To find the strain along [001] under uniaxial stress that brings the minimum direct gap of Nb2O5 (C2/m) to 2.78 eV (within 0.01 eV), a series of PBEsol calculations was run in SIESTA. Runs are available only at -1.2, 0, +1.2 and +2.4 %.

Starting at −1.2 % yields 2.62 eV. Too low at the extreme setting means every candidate left lies on one side of it. The next run uses +1.2 % and returns 2.72 eV. On a linear estimate the target lies at about +2.6 %. Running at the nearest available setting, +2.4 %, yields 2.78 eV. This lies within tolerance of the target of 2.78 eV, and the search ends after three runs.

Run log, in chronological order:

| strain (%) | minimum direct gap (eV) |
|---|---|
| −1.2 | 2.62 |
| 1.2 | 2.72 |
| 2.4 | 2.78 |